### Search of films that contain zinc for a target ionisation energy

The search covers 11 films that contain zinc. Target: an ionisation energy of 5.51 eV, tolerance 0.05 eV. Each candidate is calculated separately with r2SCAN in VASP. Known band gaps of the candidates, from earlier calculations, are as follows.

| candidate | crystal structure | film | band gap (eV) |
|---|---|---|---|
| MnZn4Se5(11-20) | R3m | 6.1 Å | 1.49 |
| MgZn2Se3(010) | Imm2 | 18.3 Å | 2.48 |
| Zn2CdHg3Te6(010) | Cm | 13.4 Å | 1.27 |
| CdZnS2(11-20) | R3m | 11.8 Å | 2.29 |
| ZnGa2S4(101) | I-42m | 14.0 Å | 2.42 |
| TiZnO3(0001) | R-3 | 13.8 Å | 3.55 |
| Mg4ZnO5(100) | C2/m | 4.3 Å | 0.78 |
| ZnO(110) | rock salt | 15.1 Å | 0.57 |
| Zn3TeSeS(100) | Imm2 | 4.0 Å | 2.36 |
| ZnCd2TeSe2(11-20) | P3m1 | 8.8 Å | 1.83 |
| MgZn3CdSe5(100) | Imm2 | 6.1 Å | 2.12 |

Among films that contain zinc, band gap and ionisation energy mostly rise together in earlier results: a larger band gap goes with a higher ionisation energy. The search uses this.

First run: Zn2CdHg3Te6(010), giving 5.35 eV.

The last value is too low. Moving to a larger band gap, the next candidate is MnZn4Se5(11-20), with 1.49 eV. It gives 5.49 eV.

The target of 5.51 eV is met by this crystal, and the search stops here.